### The Debye temperature of crystals that contain indium and the choice of a suitable crystal

Among 11 crystals that contain indium, one is sought whose Debye temperature equals 191.1 K within 10.0 K. The candidates are calculated one after the other with PBEsol in GPAW. For each candidate, the volume per atom has already been calculated. The values are as follows.

| candidate | structure | volume per atom (Å³) |
|---|---|---|
| CuInS2 | P-4m2 | 20.8 |
| ZnIn2Se2S2 | Cmm2 | 24.8 |
| In3AgAs2Te2 | P-4m2 | 30.4 |
| AlInSbAs | P3m1 | 28.5 |
| LuAlIn2 | P4/mmm | 21.2 |
| In2TeS | Pmn2_1 | 26.9 |
| LuScIn2N4 | P2/m | 12.3 |
| InAuTe2 | P3m1 | 32.7 |
| InNi | CsCl type | 14.8 |
| ZnGaInSe4 | I-4 | 24.9 |
| YInSi2O7 | C2 | 12.5 |

The choice is guided by earlier results for crystals that contain indium: where the volume per atom is larger, the Debye temperature mostly takes a smaller value.

The first crystal calculated is ZnIn2Se2S2, with a result of 237.7 K. Since the value is too high, a candidate with a larger volume per atom is chosen, namely In2TeS (26.9 Å³). The calculation gives 191.7 K. This lies within the tolerance, and the crystal is accordingly the one sought.